Which of these 8 germanium-doped crystals that contain nitrogen has a substitution energy of 5.055 eV, within 0.080 eV? We calculate the substitution energy for one candidate at a time, using r2SCAN in the unnamed code.

Before we start, it helps to look at the change in volume per atom of each candidate. These values come from earlier calculations:

| candidate | crystal structure | defect | change in volume (%) |
|---|---|---|---|
| Zn2GaNO2 | Cmc2_1 | Ge-doped, cell of 36 atoms | 0.76 |
| NbN | WC type | Ge-doped, cell of 36 atoms | 0.20 |
| Y3AlN4 | R-3m | Ge-doped, cell of 32 atoms | 5.36 |
| ZrZnN2 | P3m1 | Ge-doped, cell of 36 atoms | 3.15 |
| Sc4Al2GaInN8 | P2/m | Ge-doped, cell of 32 atoms | 1.39 |
| AlGa2N3 | R3 | Ge-doped, cell of 48 atoms | 0.84 |
| Al3GaIn2N6 | P3m1 | Ge-doped, cell of 36 atoms | 4.60 |
| GaAlN2 | Cm | Ge-doped, cell of 36 atoms | 1.09 |

To choose well, we use what earlier results show for germanium-doped crystals that contain nitrogen, namely that a larger change in volume per atom mostly comes with a higher substitution energy. We begin with Ge-doped Y3AlN4, and the result is 6.635 eV. We are above the target, which points to a smaller change in volume per atom. The next candidate is Ge-doped ZrZnN2, with a change in volume per atom of 3.15 %, and it gives 4.166 eV. To bring the value up, we go to a crystal with a larger change in volume per atom: Ge-doped Al3GaIn2N6, at 4.60 %. This gives 5.104 eV. This crystal meets the target of 5.055 eV, so no more candidates need to be checked. In total the search took three runs.